At which share of Ge replaced by C does the shear modulus of Ge (diamond) reach 256 GPa, within 30 GPa? Calculations with PBEsol in VASP answer this. Runs could be performed at 0, 37.5, 50, 87.5 and 100 % and at no other settings.

A first calculation at 37.5 % gives 99 GPa. This is too low, and one run does not show which way to go, so a second run is made at 0 %. It gives 48 GPa. On the opposite side, at 50 %, the value becomes 153 GPa, the previous step having gone the wrong way. On a straight line through the two latest results, the target falls at about 99 %, and the run at 100 %, the nearest available setting, gives 527 GPa. The runs at 50 % and 100 % lie on either side of the target. At 87.5 %, between them, the value is 321 GPa. Between 50 % and 87.5 %, which are neighbours among the available settings, the target of 256 GPa is crossed, yet both results miss the tolerance. Of these, 87.5 % comes closest at 321 GPa. Linear interpolation places the target near 73 %.